Tuning the mean nearest-neighbour distance of ScS (rock salt) through the pressure

The question was at which pressure the mean nearest-neighbour distance of ScS (rock salt) reached 2.541 Å, within 0.003 Å. We answered it with PBEsol calculations in VASP. The answer had to come from runs at 0, 2.5, 5 and 7.5 GPa. Those were the only settings allowed.

At 0 GPa, the first run gave 2.576 Å. The current value was too high. The next step followed from the fact that pressure usually brings the atoms closer together. We chose 2.5 GPa. It gave 2.558 Å.

From the last two runs, a straight line gave about 4.9 GPa. We took 5 GPa, the closest available. It gave 2.541 Å. That met the tolerance. The search was over after three runs.

All runs described above are collected here, in the order in which they were done.

| pressure (GPa) | mean nearest-neighbour distance (Å) |
|---|---|
| 0 | 2.576 |
| 2.5 | 2.558 |
| 5 | 2.541 |